At what strain along [1-100] under uniaxial stress does ZrMoN2 (P-3m1) reach a mean nearest-neighbour distance of 2.2231 Å, to within 0.0010 Å? Calculations with PBE in VASP can settle this. For this one, runs can be done at -2, -1, 0, +1 and +2 % and nowhere in between.

A first calculation at +1 % comes out at 2.2326 Å. The value so far is too high. Since stretching a crystal usually moves its atoms apart, the next setting to try is 0 %, and that gives 2.2300 Å. Fitting a straight line to the last two runs suggests -2.7 %. The closest setting on offer is -2 %, and the result is 2.2202 Å. A linear estimate from the last two runs says about -1.4 %. So the next run is at -1 %, the nearest available, giving 2.2250 Å. Between -2 % and -1 % the result passes through 2.2231 Å, yet both land outside the tolerance. There is no setting in between to try. Of the two, -1 % comes closer, giving 2.2250 Å. Interpolating linearly, the target would be reached at roughly -1.4 %.

All of the runs discussed so far, in the sequence they were performed:

\begin{tabular}{lr}
\hline
strain (\%) & mean nearest-neighbour distance (Å) \\
\hline
1 & 2.2326 \\
0 & 2.2300 \\
-2 & 2.2202 \\
-1 & 2.2250 \\
\hline
\end{tabular}